## Screening crystals of space group P4/nmm by density

This search goes through 16 crystals of space group P4/nmm for a density of 12.79 g/cm³, within 0.40 g/cm³. vdW-DF-cx calculations in SIESTA treat one candidate at a time.

The table lists the known mean atomic mass for each candidate.

```
candidate,mean atomic mass (u)
LaIO,93.9
NbCrN,53.0
BaO,76.7
ZrPdPb2,153.0
Bi2Se2O,118.4
ZrAuPb2,175.6
AgPt,151.5
LaFeSi,74.3
PtRu,148.1
RbCdSb,106.5
HfSiTe,111.4
VN,32.5
Bi2S2O,99.6
NaCdSb,85.7
LiTlSO,64.8
BaSrF4,50.2
```

For crystals of space group P4/nmm, earlier results link a higher mean atomic mass to a higher density in most cases, which helps pick the next candidate.

First: LaIO. Result: 6.09 g/cm³. Below the target. ZrAuPb2 has a higher mean atomic mass, 175.6 u, and gives 12.56 g/cm³. This is the crystal that was looked for, so the search ends.